Which pressure gives Rb2SnBr6 (Fm-3m) a minimum direct gap of 0.746 eV? A deviation of up to 0.020 eV is accepted. The minimum direct gap is calculated with PBEsol in VASP. Only 0, 1, 2, 3 and 4 GPa are open to calculation.

Start at 4 GPa. This gives 0.668 eV. The value from the first run is too low. That run used an extreme setting, so every remaining setting lies on one side. We try 2 GPa next and get 0.826 eV. A straight line through the last two runs reaches the target near 3.0 GPa. The nearest available setting is 3 GPa, which gives 0.738 eV. Close enough to the target of 0.746 eV. The search ends after three runs.

The following table gathers the runs above in the order made.

| pressure (GPa) | minimum direct gap (eV) |
|---|---|
| 4 | 0.668 |
| 2 | 0.826 |
| 3 | 0.738 |